Searching films with (110) faces for a given electron affinity

Among 10 films with (110) faces, the search looks for one with an electron affinity of 3.046 eV (within 0.090 eV). Each candidate is calculated separately with PBEsol in VASP.

The table below lists the band gap of each candidate, taken from earlier calculations.

| candidate | crystal structure | film | band gap (eV) |
|---|---|---|---|
| Rb2IBr(110) | P4/mmm | 10.6 Å | 4.029 |
| NaAgO(110) | I4/mmm | 13.2 Å | 1.451 |
| YSc4N5(110) | I4/m | 10.2 Å | 0.458 |
| NaF(110) | rock salt | 6.6 Å | 4.926 |
| Li2SiO3(110) | Cmc2_1 | 9.3 Å | 4.355 |
| HfSnS4(110) | Imma | 7.7 Å | 0.906 |
| LaTaN2O(110) | Fmmm | 5.6 Å | 1.984 |
| SrMgSe2(110) | P4/mmm | 11.8 Å | 1.135 |
| GaAlN2(110) | P4/mmm | 18.6 Å | 0.751 |
| ZnS(110) | zinc blende | 11.4 Å | 2.356 |

Among films with (110) faces, earlier results suggest that the electron affinity mostly falls as the band gap rises. The search uses this to choose the next candidate. The search begins with LaTaN2O(110), which gives 2.103 eV. To bring the result up, the search picks a crystal with a smaller band gap: GaAlN2(110) (0.751 eV). It gives 3.647 eV. Drawing a straight line through the last two points gives a band gap of roughly 1.231 eV for the target, and the nearest remaining candidate, SrMgSe2(110) (1.135 eV), yields 3.388 eV. By a linear estimate from the last two results, the target corresponds to a band gap near 1.642 eV. The closest remaining candidate is NaAgO(110) (1.451 eV), which yields 2.543 eV. The closest result in this search was 3.388 eV, for SrMgSe2(110). According to the results and the rule used to choose candidates, the wanted crystal would need a band gap between 1.135 eV and 1.451 eV. Among the candidates not yet tried, none lies in that range, so the search closes without a match.